The aim is to identify, among 14 crystals that contain antimony, a crystal whose elastic constant C33 is 73.9 GPa to within 5.0 GPa. Candidates are calculated one after another with PET-MAD-S 1.6+D3(BJ) using UPET. Each candidate's mean nearest-neighbour distance has already been calculated. The values are given in the table below.

```
candidate         mean nearest-neighbour distance (Å)
AlIn4Sb2P3 (R3m)                               2.5393
SbAsI6 (R3)                                    2.8863
In5Sb3P2 (R3m)                                 2.6631
B6Sb (R-3m)                                    1.8018
InSbI6 (R3)                                    2.9414
ScSbI6 (R3)                                    2.9062
GaIn5Sb6 (P-4m2)                               2.7786
CuBiSbCl (P3m1)                                2.5511
AlSb (wurtzite)                                2.6620
NaSbF4 (R-3m)                                  2.2723
BaZnSbF (P4/nmm)                               2.6865
Bi3SbS6 (R3m)                                  2.7513
In2SbP (P-4m2)                                 2.6357
Ga5SbAs2P2 (R3m)                               2.4076
```

Earlier results for crystals that contain antimony show that those with a larger mean nearest-neighbour distance mostly have a lower elastic constant C33. This guides the choice of the next candidate. Calculated first, Ga5SbAs2P2 has an elastic constant C33 of 142.6 GPa. As the result exceeds the target, the next candidate should have a larger mean nearest-neighbour distance. In2SbP, with 2.6357 Å, yields 76.8 GPa. This crystal is the one that was sought, and the search ends here.